# Tuning the volume per atom of Rh (fcc) by varying the biaxial strain in the plane normal to [001]

The aim of this part was to find the biaxial strain in the plane normal to [001] at which the volume per atom of Rh (fcc) reached 13.50 Å³, within 0.02 Å³. To answer this, calculations were run with r2SCAN in the unnamed code. For this question, the available settings were -3, -2.5, -2, -1.5, -1, -0.5 and 0 %, and each run used one of these values.

At 0 %, the first calculation gave 13.73 Å³. At this point the value was too high. From physics, stretching a crystal usually gives it more volume. Following this, -1.5 % was run next and gave 13.51 Å³. Since this lay within the tolerance, no further runs were needed, and two runs had been made in total.